The aim is to find the share of B replaced by P that brings the lattice parameter a of Fe3CoB4 (Pm) to 3.9949 Å, to within 0.0020 Å. Each run is a calculation with PBE in VASP. Calculations are available only at 0, 6.25, 12.5 and 25 %.

A first run at 0 % yields 3.9709 Å. At the first setting, which lies at the edge of the range, the value was too low. The search continues on the only side left, with 12.5 %, and the result is 3.9942 Å. The target is reached within the tolerance, and the search finishes here.